Calculations with MACE-MPA-0 in MACE 0.3.16 were used to find which of 14 crystals of space group Pm has a maximum zone-centre phonon frequency without LO shift of 541 cm⁻¹, within 20 cm⁻¹. We calculated one candidate at a time. For each candidate, the volume per atom has been calculated previously. The values are collected below.

| candidate | volume per atom (Å³) |
|---|---|
| Al4In4SbAs7 | 27.0 |
| CoCuSiGe | 13.3 |
| AlGa2BN4 | 9.8 |
| AlGa7Sb2As6 | 25.2 |
| PdPt3Si4 | 15.1 |
| W2Mo2Si7Ge | 13.7 |
| MnCrB7C | 7.3 |
| Pd2PtRuGe4 | 16.2 |
| PdPt3SiGe3 | 16.3 |
| Pd2Pt2SiGe3 | 16.2 |
| Mg2In2HgSn | 24.6 |
| Co2Pt2SiGe3 | 14.6 |
| ZrTa2CN2 | 12.3 |
| NiPd2PtSi4 | 14.2 |

In earlier results for crystals of space group Pm, crystals whose volume per atom is larger mostly have a lower maximum zone-centre phonon frequency without LO shift. We rely on this trend when selecting candidates.

For the first candidate, MnCrB7C, the maximum zone-centre phonon frequency without LO shift came out as 810 cm⁻¹. With the result above the target, we turned to PdPt3Si4, whose volume per atom of 15.1 Å³ is larger. It yielded 362 cm⁻¹. A linear estimate based on the last two results points to a volume per atom of about 12.0 Å³. The next candidate was therefore ZrTa2CN2, at 12.3 Å³, which gave 544 cm⁻¹. After three runs, ZrTa2CN2 gave 544 cm⁻¹, which meets the target of 541 cm⁻¹.